Using Elk 10.4.9 with PBEsol, I determine at which biaxial strain in the (001) plane the band gap of MgO (rock salt) is 4.44 eV, to within 0.02 eV. For the structures, I used those obtained earlier by relaxation with PBE. I can run the calculations only at the following settings: -0.8, 0, +0.8 and +1.6 %.

I start at +0.8 %. The result is 4.30 eV. This is too low. With only one run, I cannot tell which way to go, so I try -0.8 % next. It gives 4.49 eV. Between -0.8 % and +0.8 % the target is crossed, so I choose 0 % next. The result is 4.41 eV. The search ends without a match. Neighbouring settings -0.8 % and 0 % bracket the target of 4.44 eV, yet both results stay outside the tolerance. I record 0 % as the closest, with 4.41 eV, and note that linear interpolation puts the target at about -0.30 %.